We searched for the biaxial strain in the (0001) plane that brought the strain normal to the plane of AuGe2SbTe5 (P3m1) to −1.228 %, to within 0.300 %, using rev-vdW-DF2 calculations in VASP. Only a fixed set of settings was available for the simulations: -2, -1, +1 and +2 %.

The first run, at −1 %, gave 1.445 %. With the current value too high, the search drew on a basic fact: a crystal that is stretched in a plane usually gets thinner across it. Following it, the next run was made at +1 % and gave −1.298 %. This matched −1.228 % closely enough, and the search was complete. The runs, interpolated, placed exactly −1.228 % near +0.95 %.